Using LDA in SIESTA 5.4.2, the minimum direct gap is calculated for one candidate after another, in order to find which of 9 crystals of space group Fm-3m reaches 4.055 eV within 0.060 eV. Prior to the calculations, each crystal structure had been relaxed with r2SCAN.

The table below lists the mean atomic mass of each candidate, which is already known.

| candidate | mean atomic mass (u) |
|---|---|
| K3SbCl6 | 45 |
| K3BiCl6 | 54 |
| TiSnPb2O6 | 68 |
| Sr2ZrHfO6 | 54 |
| Sr2HfPbO6 | 66 |
| Ba2YTaO6 | 64 |
| Rb2KInF6 | 44 |
| Sr2ZrSnO6 | 48 |
| KInAg2F6 | 48 |

Among crystals of space group Fm-3m, the minimum direct gap has in earlier results mostly fallen as the mean atomic mass rises, and the search is guided accordingly.

1. Starting with Sr2ZrHfO6, the calculated minimum direct gap is 3.336 eV.
2. As the value falls short of the target, the next candidate should have a lower mean atomic mass. This is Sr2ZrSnO6, at 48 u, which gives 4.031 eV.

As this agrees with the target value of 4.055 eV within the tolerance, this crystal is the one sought.